Matching a target band gap among crystals of space group P-1

Among 12 crystals of space group P-1, one with a band gap of 1.751 eV, within 0.200 eV, was sought. Candidates were calculated one after another with r2SCAN, using VASP 6.6.1. The mean atomic mass was already known for each candidate and is listed below.

\begin{tabular}{lr}
\hline
candidate & mean atomic mass (u) \\
\hline
MgGe2O5 & 31.20 \\
YSc6GaN8 & 33.78 \\
Mg2ZnNiF8 & 27.06 \\
La3SiI5 & 119.92 \\
NbAl9W2 & 58.62 \\
La4LuSc3O12 & 52.87 \\
Na5H7Se4O18 & 21.35 \\
CsKTl2O2 & 102.13 \\
CuIr & 127.88 \\
Li4SeSO8 & 19.06 \\
Zr3HfSi8 & 56.40 \\
Na4TaSb3O12 & 41.51 \\
\hline
\end{tabular}

In earlier results for crystals of space group P-1, those with a higher mean atomic mass tended to have a smaller band gap. Candidates were chosen with this in mind.

The search began with La3SiI5, which gave 0.535 eV. A candidate with a lower mean atomic mass was needed because the result was too low. CsKTl2O2, with 102.13 u, gave 1.643 eV. This crystal matched the target of 1.751 eV, and the search was ended after two runs.